Which of 10 crystals of four elements has a maximum zone-centre phonon frequency without LO shift of 601.88 cm⁻¹, within 20.00 cm⁻¹? To answer this, we calculated the maximum zone-centre phonon frequency without LO shift of the candidates one at a time, with PBEsol in the unnamed plane-wave code.

As a starting point, the mean nearest-neighbour distance of each candidate, obtained in earlier calculations, is given in the table below.

```
candidate   structure  mean nearest-neighbour distance (Å)
MgPb2Te2Se     I4/mmm                                 2.87
K2GaInS4          I-4                                 2.51
AlGa2SbP2        Imm2                                 2.43
KMnAgCl6         P312                                 2.41
Ti2NbCN2         I4mm                                 2.10
HfNb2CN2        P-3m1                                 2.20
TaNbMoP3          P-6                                 2.48
MgTiGeO5         Amm2                                 1.88
Ba2TiPbO6       Fm-3m                                 2.17
HfTiWC          P-6m2                                 2.33
```

Since earlier work on crystals of four elements found that a larger mean nearest-neighbour distance usually accompanies a lower maximum zone-centre phonon frequency without LO shift, the candidates were chosen with this in mind.

1. For Ba2TiPbO6, the first candidate, the maximum zone-centre phonon frequency without LO shift turned out to be 730.85 cm⁻¹.
2. That was higher than wanted, so the search continued with HfTiWC, which has a larger mean nearest-neighbour distance at 2.33 Å. Its result was 645.78 cm⁻¹.
3. From a linear estimate based on the last two results we expected the target near a mean nearest-neighbour distance of 2.41 Å, so we took KMnAgCl6, the closest remaining candidate at 2.41 Å, and obtained 320.32 cm⁻¹.

After three runs, the search closes without finding the crystal it was looking for. The rule behind the search, applied to the results so far, calls for a mean nearest-neighbour distance between 2.33 Å and 2.41 Å, but no candidate that remains untried lies within those bounds. Of the crystals computed, HfTiWC came closest, with 645.78 cm⁻¹.